### Screening crystals that contain lanthanum for a chosen mean nearest-neighbour distance

The task is to find which of 12 crystals that contain lanthanum has a mean nearest-neighbour distance of 1.842 Å, within 0.030 Å. The mean nearest-neighbour distance is calculated for one candidate at a time, with PET-MAD-S 1.6 in UPET.

The following table gives the mean atomic mass of each candidate, known beforehand.

| candidate | structure | mean atomic mass (u) |
|---|---|---|
| LaV2BiO8 | I-4m2 | 48.1 |
| NaLaSi4 | Pmmm | 45.7 |
| La3ScN | Pm-3m | 95.1 |
| KLaO2 | R-3m | 52.5 |
| LaRuSi3 | I4mm | 64.8 |
| LaGaPd2Sb | Pma2 | 108.6 |
| La2SeO2 | P-3m1 | 77.8 |
| La3Sc3Hg2C2 | P-4m2 | 97.7 |
| La2Sb | I4/mmm | 133.2 |
| LaHg2 | P6/mmm | 180.0 |
| Ba2LaTaO6 | Fm-3m | 69.1 |
| LaAsSe3 | P2_1/m | 90.1 |

For crystals that contain lanthanum, earlier results link mean atomic mass and mean nearest-neighbour distance. A higher value of one mostly comes with a higher value of the other. The choice of candidates follows this.

La3ScN is calculated first. It gives 2.782 Å.

The target is lower than this. A lower mean atomic mass is needed. LaV2BiO8, with 48.1 u, yields 1.830 Å.

The target of 1.842 Å is reached within the tolerance. This crystal is the answer, found after two runs.